The question is at which biaxial strain in the (010) plane the in-plane stress of TiTa2NbC4 (Cm) reaches 15.533 GPa, within 2.000 GPa. We answer it with SevenNet-l3i5 calculations in SevenNet. We can only run the calculation at a fixed set of settings, namely -3, -1.5, +1.5 and +3 %.

So first we try −1.5 %. That gives −9.072 GPa. The current value is too low. It is known that more stretching needs more tensile stress. Following that, the next setting is +1.5 %, with a result of 8.103 GPa. Using a straight line through the two latest runs, we'd expect the target at about +2.8 %. We run the nearest setting, +3 %, and get 15.456 GPa. That is within the tolerance, so the search ends here, after three runs.